We ask at which pressure the lattice parameter a of Ga4SbAsP2 (I-4) reaches 5.7498 Å, within 0.0060 Å, and answer this with calculations using PET-OMat-S in UPET 0.3.1. Only the settings 0, 1.5, 3 and 4.5 GPa enter the calculations, so the answer must come from among them.

We begin at 4.5 GPa and obtain 5.6320 Å. The search now has a value that is too low. Because pressure usually shortens the lattice parameters, it turns to 3 GPa, and this run produces 5.6682 Å. The linear estimate from the last two runs points to about −0.4 GPa. We run the nearest available setting, 0 GPa, and obtain 5.7522 Å. The value now falls within the tolerance, which ends the search after three runs.